# Search among crystals that contain cobalt for a crystal with the wanted density

Among 11 crystals that contain cobalt, we look for one whose density equals 11.1 g/cm³, within 0.2 g/cm³, calculating one candidate after another with PBE in VASP.

The following table gives the mean atomic mass of the candidates, known before the search.

```
candidate  structure  mean atomic mass (u)
Nb2AlCoS2         Pm                  56.0
CoPd            P3m1                  82.7
Fe2Co3Ni3       R-3m                  58.1
TiZn2Co      Heusler                  59.4
Fe3Co5B4        Amm2                  42.1
CoRh7Ru6        P3m1                  99.0
Fe2CoPd          R3m                  69.3
Co5Ru           P2/m                  66.0
CoAs3           Im-3                  70.9
CaCo2CO         Fmmm                  37.2
MnFe2Co3      P4/mmm                  57.2
```

For crystals that contain cobalt, earlier results indicate that the mean atomic mass and the density mostly rise together. The search therefore picks candidates by their mean atomic mass.

For the first candidate, CoAs3, the calculation yields a density of 6.7 g/cm³.

The result lies below the target. We move to a higher mean atomic mass and take CoRh7Ru6 (99.0 u), which yields 12.0 g/cm³.

This is too high, so the next candidate has a lower mean atomic mass: CoPd, at 82.7 u. It gives 10.3 g/cm³.

The search closes without a result after three runs. To reach 11.1 g/cm³, the crystal needs mean atomic mass between 82.7 u and 99.0 u, according to the results so far and the search rule. The untried candidates all fall outside that range. Of the computed crystals, CoPd gives the closest value, 10.3 g/cm³.